Which of 12 crystals of space group F-43m that contain oxygen has a band gap of 5.268 eV, within 0.200 eV? We calculate the band gap with r2SCAN in GPAW 26.7.0, one candidate at a time.

The volume per atom of each candidate is known from earlier calculations and appears below.

| candidate | volume per atom (Å³) |
|---|---|
| NaLaCo4O8 | 10.9 |
| CsClO4 | 20.4 |
| BaSrZrHfO6 | 14.4 |
| NaClO4 | 16.2 |
| KBaTiNbO6 | 12.8 |
| HfSiO4 | 23.2 |
| TiGeO4 | 22.8 |
| NaLaHfTiO6 | 12.6 |
| SiCO4 | 13.4 |
| TiCO4 | 16.3 |
| BaLaPbPO6 | 13.7 |
| SrCaZrTiO6 | 12.8 |

Earlier results on crystals of space group F-43m that contain oxygen guide the selection. Where the volume per atom is larger, the band gap is mostly larger as well.

The first calculation treats TiGeO4 and yields 4.854 eV. The result stays under the target. The next candidate, HfSiO4, has a larger volume per atom (23.2 Å³) and gives 5.363 eV. This is the crystal sought. The search takes two runs in all.